This section determines, by LDA calculations in SIESTA, the pressure that brings the lattice parameter a of AlRu (CsCl type) to 2.940 Å within 0.001 Å. Calculations are available only at the following settings: 0, 2, 4 and 6 GPa.

The search begins at 2 GPa, where the value obtained is 2.947 Å. The current result is too high, and pressure usually shortens the lattice parameters. The search therefore moves to 4 GPa. Result: 2.939 Å. The tolerance is met, and no further runs are needed. The search took two runs. By interpolation, the setting for exactly 2.940 Å is about 3.75 GPa.